Using r2SCAN in the unnamed code, the biaxial strain in the (001) plane is varied until the Drude plasma energy of IrW (Pmma) lies within 0.020 eV of 6.689 eV. The available settings were limited to -0.75, 0, +0.75 and +1.5 %.

The search begins at 0 %, with a result of 6.730 eV. A second run at +0.75 % is needed, because the value is too high and one point alone does not show the direction. It gives 6.614 eV. The search ends without a match. Settings 0 % and +0.75 % are neighbours and their results bracket 6.689 eV, yet both fall outside the tolerance. Of the two, 0 % comes closest at 6.730 eV. Linear interpolation puts the target at about +0.27 %.